The aim here is to find the share of Al replaced by Ga at which AlAgS2 (P3m1) attains a density of 5.129 g/cm³, to within 0.050 g/cm³. The density is computed with HSE06 in the unnamed plane-wave code. No settings other than 0, 33.3, 66.7 and 100 % were considered in the runs.

At 33.3 %, the initial run returns 4.761 g/cm³. As the result is too low and the direction of change is not yet known, a second calculation at 0 % follows, giving 4.492 g/cm³.

The last two runs, joined by a straight line, point to roughly 79 %. At 66.7 %, the closest setting available, the value is 5.025 g/cm³. The change was in the right direction but too small, so we go on to 100 % and obtain 5.287 g/cm³. The search ends without a suitable setting. The target, 5.129 g/cm³, falls between the results for 66.7 % and 100 %, two adjacent settings, and neither lies within the tolerance. The nearer result is that of 66.7 %, at 5.025 g/cm³. Interpolating linearly between them suggests the target would be reached near 80 %.